This search looked for a crystal among 11 crystals of space group R3m with a mean nearest-neighbour distance of 2.4597 Å, within 0.0200 Å. The mean nearest-neighbour distance was computed one candidate at a time, with LDA in CP2K 2026.2.

The table below gives the mean atomic mass of every candidate, which was known before the search.

| candidate | mean atomic mass (u) |
|---|---|
| GeSn2C | 80.5 |
| Al2Ga5Sb4P3 | 70.2 |
| Ga3InP4 | 56.0 |
| Al2Ga3P2N3 | 36.7 |
| MgPbSeS | 85.6 |
| CdZnS2 | 60.5 |
| BiSb3Se6 | 104.8 |
| YSc3AlN5 | 32.1 |
| Zn2Cd2TeSe2S | 84.1 |
| Cd5Hg2S7 | 84.8 |
| Sc2AlIn2N5 | 41.7 |

Earlier results showed a trend for crystals of space group R3m: those with a higher mean atomic mass mostly had a larger mean nearest-neighbour distance. This guided which candidate was tried.

The search began with Ga3InP4. Its mean nearest-neighbour distance came out as 2.3566 Å. The value was too low. The next candidate therefore had a higher mean atomic mass: Al2Ga5Sb4P3, with 70.2 u, which gave 2.4549 Å. This crystal was therefore the one sought, found after two runs.